**Biaxial strain in the (001) plane and the density of VGa (Cmcm)**

Goal: find the biaxial strain in the (001) plane at which the density of VGa (Cmcm) reaches 7.51 g/cm³, within 0.01 g/cm³. Calculations with LDA in GPAW are used to answer this. We can run at -1.5, -0.75, 0, +0.75 and +1.5 %, with nothing in between.

At 0 %, the first calculation returns 7.46 g/cm³.

Because stretching a crystal usually lowers its density, a value that is too low means stepping toward -0.75 %. Result: 7.51 g/cm³.

That is within tolerance, so the search stops here.